At which strain along [001] under uniaxial stress does the uniaxial stress of LaB6 (Pm-3m) reach 3.195 GPa, within 0.700 GPa? Runs with r2SCAN in VASP 6.6.1 answer this. The available settings are -1.5, -0.75, +0.75 and +1.5 %. No other setting can be run.

The search begins at -0.75 %, with a result of -3.740 GPa. It is known that more stretching needs more tensile stress. Because the current value is too low, the next run used +0.75 % and obtained 3.608 GPa. Since the result is within the tolerance, the search ends. Interpolating between the runs places exactly 3.195 GPa near +0.666 %.